### Finding the pressure at which In2NiSn (P3m1) reaches a target mean nearest-neighbour distance

We look for the pressure that brings the mean nearest-neighbour distance of In2NiSn (P3m1) to 2.82 Å (tolerance 0.01 Å), using PBE in VASP. Runs are possible only at 0, 2, 4 and 8 GPa.

A run at 2 GPa opens the search with 2.80 Å.

With the value too low, the search turns to 0 GPa, because pressure usually brings the atoms closer together. The run gives 2.82 Å. The value falls within the tolerance. No further run is needed.